Number of layers required for a given band gap of HfSeS (P3m1)

Calculations with PBE+D3(BJ), carried out in VASP 6.6.1, are used to find the number of layers that brings the band gap of HfSeS (P3m1) to 0.638 eV, within 0.008 eV. Runs exist for 1, 2, 3 and 5 layers only.

Starting at 1 layer yields 0.729 eV.

Too high a value at the very first setting, which lies at one end of the range, leaves settings on one side only. Of these, 2 layers is tried next and gives 0.643 eV. Here the result is close enough to 0.638 eV to fall within the tolerance, which ends the search.